# Crystals that contain manganese: selection by maximum zone-centre phonon frequency without LO shift

Among 14 crystals that contain manganese, one is sought whose maximum zone-centre phonon frequency without LO shift equals 186.8 cm⁻¹ within 10.0 cm⁻¹. Each candidate is calculated in turn with PBEsol in the unnamed plane-wave code. The following table summarizes the mean nearest-neighbour distance of the candidates, as obtained in earlier calculations.

| candidate | structure | mean nearest-neighbour distance (Å) |
|---|---|---|
| LaMnAs | P4/nmm | 2.613 |
| MnAlFePt | F-43m | 2.545 |
| Mg3Mn | Cu3Au type | 3.004 |
| MnAlNiRh | Pmmm | 2.528 |
| Mn2ZnNi | P4/mmm | 2.517 |
| MnNi2Hg | Heusler | 2.581 |
| LaMnPO | P4/nmm | 2.288 |
| Mn3AlIr4 | Im-3m | 2.595 |
| HfVMn2 | Heusler | 2.582 |
| Mn4Co3Pd | P4/mmm | 2.474 |
| BaMn2Pb2 | I4/mmm | 2.920 |
| Ca3MnO4 | P4/mmm | 2.250 |
| MnCoIrGe | F-43m | 2.546 |
| SrMnTeO6 | P312 | 1.970 |

Earlier results for crystals that contain manganese show that those with a larger mean nearest-neighbour distance mostly have a lower maximum zone-centre phonon frequency without LO shift. This guides the choice of candidates. For the first candidate, MnAlFePt, the calculated maximum zone-centre phonon frequency without LO shift is 321.3 cm⁻¹. The result lies above the target, so the search turns to BaMn2Pb2, whose mean nearest-neighbour distance of 2.920 Å is larger. Its calculated value is 190.2 cm⁻¹. That result is within the tolerance, so this is the crystal that was sought.